Target: a lattice parameter c of 6.3181 Å ± 0.0020 Å for TiPtSi2 (Pmn2_1). Setting varied: share of Si replaced by Ge. Method: PBE, run in VASP 6.6.1. Only the settings 0, 6.25, 12.5 and 25 % are available for runs.

Starting at 25 %, the result is 6.3521 Å. With the first run at the edge of the range already too high, the remaining candidates all lie on one side. The next is 12.5 %, with 6.3280 Å.

A linear estimate from the last two runs gives about 7.4 %. The next run uses the nearest setting, 6.25 %, and gives 6.3184 Å. The result is close enough to 6.3181 Å, and the search is complete after three runs.